### The ionisation energy of films with (001) faces: a search for a target value

Here we search among crystals. There are 10 films with (001) faces to choose from. We want an ionisation energy of 7.257 eV (within 0.100 eV). Each calculation uses GPAW with HSE06@PBE and covers one candidate. Keep in mind where the structures come from. They were relaxed earlier with PBE.

Each candidate's band gap is known from earlier calculations. The table lists them.

```
candidate         crystal structure                    film  band gap (eV)
AlGaO3(001)                    C2/m                  16.8 Å           3.24
HfSnO4(001)                    P2/c                  10.6 Å           3.87
MgGeO3(001)                    C2/m                  17.8 Å           4.10
MgZnO2(001)                I4_1/amd                   4.3 Å           2.81
CaWO4(001)                   I4_1/a                  11.5 Å           5.79
ZnO(001)                  rock salt                  10.8 Å           2.33
Mg3Si3Se2O7(001)                  –  7 Å, Se at the surface           2.01
MgS(001)                  rock salt                  10.4 Å           3.96
KSbSe2(001)                    P2/c                   6.3 Å           1.72
YNbO4(001)                     P2/c                   5.3 Å           6.03
```

We can use a trend seen in films with (001) faces. Those with a larger band gap mostly have a higher ionisation energy.

Our first calculation is for KSbSe2(001). It gives 5.312 eV. With the result below the target, the search moved to HfSnO4(001), whose band gap is larger at 3.87 eV, and obtained 7.273 eV. This crystal is the one we were looking for.